The question is which pressure brings the lattice parameter c of Zn2Cd3HgTe6 (P3m1) to 22.551 Å, within 0.040 Å. Calculations with PBE in GPAW answer it. The available settings are 0, 1.5, 3, 4.5 and 6 GPa. No others can be run.

First setting: 3 GPa. Result: 22.142 Å. The value so far is too low. It is known that pressure usually shortens the lattice parameters. This points to 1.5 GPa. The run there gave 22.334 Å. A straight line through the last two results points to roughly -0.2 GPa. The next run uses 0 GPa, the nearest setting. It yields 22.568 Å. This is within the tolerance. The search ends.